The target is a strain normal to the plane of -0.80 % ± 0.10 % for Al2GaAs3 (P3m1). The biaxial strain in the (11-20) plane is varied, and each setting is evaluated with r2SCAN in VASP. No settings other than -2, -1, +1 and +2 % are accessible in the calculations.

The search was started at -2 %, where a value of 1.22 % was obtained. It is known that a crystal that is stretched in a plane usually gets thinner across it. Because the current value is too high, -1 % was chosen next, and it yielded 0.58 %. From a straight line through the last two points, the target is expected at approximately +1.2 %, so the nearest available setting, +1 %, was used next, giving -0.53 %. Since the target was approached but not reached, the setting was taken further to +2 %, where -1.01 % was obtained. It was found that -0.80 % falls between the results for +1 % and +2 %, which are neighbouring settings, while neither result is within the tolerance. The search was therefore ended without a match. +2 % is the closest, at -1.01 %. A linear estimate places the target at about +1.6 %.